GaInSbN (R3m): setting the volume per atom by strain along [0001] under uniaxial stress

At which strain along [0001] under uniaxial stress does the volume per atom of GaInSbN (R3m) reach 21.381 Å³, within 0.010 Å³? Calculations with PBEsol in VASP answer this. At settings other than -2.4, -1.6, -0.8 and 0 %, no runs can be done.

With 0 % as the starting point, the value is 21.448 Å³. It is known that stretching a crystal usually gives it more volume. With the current value too high, that points to −1.6 %, and the run there gives 21.303 Å³. By a linear estimate, the target lies at about −0.74 %. Running at the nearest setting, −0.8 %, yields 21.375 Å³. This falls within the tolerance, so the search for 21.381 Å³ ends with three runs.